Our question is this: which share of Ga replaced by Al brings the lattice parameter b of CaGa4O7 (C2/c) to 9.00 Å, to within 0.01 Å? To find out, we run calculations with PBE in the unnamed code. Only the settings 0, 25, 50, 87.5 and 100 % can be used for the runs, so we have to pick from this list.

We start at 0 % and get 9.22 Å. Here is what we know so far: the first run used the end of the range, and its value is too high. The remaining settings all lie on one side of it. Trying 50 % next, we get 9.09 Å. A linear estimate based on the last two runs points to about 85 %. At 87.5 %, the nearest available setting, the result is 9.00 Å. That is close enough to the target of 9.00 Å, so the search stops here after three runs.

The table below lists every run described above, in the order in which it was made.

| share replaced (%) | b (Å) |
|---|---|
| 0 | 9.22 |
| 50 | 9.09 |
| 87.5 | 9.00 |